Among 9 crystals that contain phosphorus, the question is which has a shear modulus of 163.8 GPa, within 4.0 GPa. To answer it, candidates are calculated in turn with PET-OMat-S in UPET.

The following table collects the volume per atom of the candidates from earlier calculations.

```
candidate            volume per atom (Å³)
AlBP2 (R3m)                         16.17
TaP (WC type)                       15.94
Ti2PN (R-3m)                        12.45
Si3P4 (P6_3)                        21.67
In2Ni3PBr (R3m)                     17.19
Ru2P (antifluorite)                 14.18
Al3In3As5P (P3m1)                   25.92
B12AsP (R3m)                         9.04
In4SbAsP2 (P-4m2)                   29.62
```

To choose among the candidates, we use what earlier results for crystals that contain phosphorus show: a larger volume per atom mostly comes with a lower shear modulus.

The first candidate is In4SbAsP2, with a shear modulus of 24.7 GPa. Since the result lies below the target, we turn to a crystal with a smaller volume per atom. This is Ti2PN, at 12.45 Å³, and it gives 103.3 GPa. Because this is too low, we try B12AsP, which has a smaller volume per atom (9.04 Å³), and obtain 163.6 GPa. At 163.6 GPa, the value for B12AsP is close enough to 163.8 GPa, so the search is complete after three runs.